**Finding a target effective electron mass among crystals that contain tin**

My aim was to find a crystal among 9 crystals that contain tin with an effective electron mass of 0.21 mₑ, allowing a deviation of 0.01 mₑ. Each candidate was calculated separately with GLLB-SC in GPAW 26.7.0. Before these calculations, I had relaxed the crystal structures with PBE. Earlier calculations give the minimum direct gap for every candidate. I list them below.

```
candidate   structure  minimum direct gap (eV)
Cs2SnICl5        I4mm                      3.3
Si7GeSn2           Cm                      0.9
SiGeSnN4           Pm                      2.9
HfGeSn2O8        Imm2                      3.5
ZrSn3S8          R-3m                      1.8
Ge4SnTe4S          Cm                      0.7
SnO2         P4_2/mnm                      2.6
GeSnSb4Se8         P1                      0.3
HfSnO4           Cmmm                      4.6
```

Since earlier results for crystals that contain tin show that a larger minimum direct gap mostly means a larger effective electron mass, I used the minimum direct gap to decide where to look next.

The search started with ZrSn3S8, whose effective electron mass turned out to be 0.48 mₑ. This was too high, so I chose a crystal with a smaller minimum direct gap next: GeSnSb4Se8, whose minimum direct gap is 0.3 eV. It gave 0.21 mₑ. This crystal matches the target of 0.21 mₑ within the tolerance, which ended my search.